Screening films that contain sulfur by their ionisation energy

Among 12 films that contain sulfur, one is sought whose ionisation energy is 6.806 eV within 0.070 eV. Calculations with HSE06@PBE in GPAW are run on one candidate after another. Before the calculations, each structure was relaxed with PBEsol.

For reference, the table below gives the band gap of the candidates, taken from earlier calculations.

```
candidate          crystal structure                    film  band gap (eV)
HgS(110)                           –  10 Å, S at the surface          1.293
ZnS(10-10)                  wurtzite                   9.8 Å          3.517
LiGaSeS(100)                  Pmn2_1                   3.9 Å          3.381
MgZn3Se2S2(11-20)               P3m1                   5.9 Å          3.564
Pb5TeS4(110)                    I4/m                  13.4 Å          1.284
Na2In3AgS6(010)                 C2/m                  17.0 Å          2.156
Ge5Te3S2(010)                     Cm                   6.0 Å          0.897
Mg3Se2S(100)                   I-4m2                   4.1 Å          4.076
GaInS2(100)                   Pmn2_1                   3.8 Å          1.925
CdS(10-10)                  wurtzite                   7.1 Å          2.520
Zn3HgS4(11-20)                  P3m1                   7.7 Å          2.918
AgBi2S3Cl(010)                P2_1/m                   9.9 Å          2.071
```

Earlier results for films that contain sulfur show that those with a larger band gap mostly have a higher ionisation energy. We use this to choose the next candidate. For Pb5TeS4(110), the first candidate, the calculation gives 4.555 eV. That is too low, so next is a crystal with a larger band gap. This is Mg3Se2S(100), at 4.076 eV, and it gives 6.789 eV. That matches 6.806 eV within the tolerance, so this is our crystal.